Aim: to find the biaxial strain in the (001) plane at which the volume per atom of WSnO5 (Pm) reaches 13.447 Å³, within 0.040 Å³. Method: PBEsol calculations in VASP. Only the settings -1.5, -0.75, 0, +0.75 and +1.5 % are available for the calculations.

At +1.5 % the first result is 14.017 Å³. The current result is too high. It is known that stretching a crystal usually gives it more volume, so the search moves to 0 %, where the value is 13.646 Å³. A straight line through the last two runs reaches the target at about −0.80 %. The nearest available setting is −0.75 %, which gives 13.466 Å³. This meets the target of 13.447 Å³ within the tolerance, and the search stops here.

The runs described above are listed below in the order in which they were carried out.

| strain (%) | volume per atom (Å³) |
|---|---|
| 1.5 | 14.017 |
| 0 | 13.646 |
| −0.75 | 13.466 |